# What biaxial strain in the (001) plane gives ScPO4 (I-4) the volume per atom we want?

The question here is which biaxial strain in the (001) plane brings the volume per atom of ScPO4 (I-4) to 22.357 Å³, within 0.008 Å³. We answer it with PBE calculations in GPAW. Results can be obtained for 0, +0.8, +1.6 and +2.4 % and nothing in between.

At 0 %, the first calculation comes out at 22.196 Å³. Physics gives a clear hint here, since stretching a crystal usually gives it more volume. As the value so far is too low, the next step is +1.6 %, which yields 22.317 Å³. A straight line through the last two runs reaches the target at about +2.13 %. The nearest available setting is +2.4 %, which gives 22.352 Å³. This meets the target of 22.357 Å³ within the tolerance, so no further runs are needed. In all, the search took three runs.

For reference, here are all the runs, in the order they were carried out.

| strain (%) | volume per atom (Å³) |
|---|---|
| 0 | 22.196 |
| 1.6 | 22.317 |
| 2.4 | 22.352 |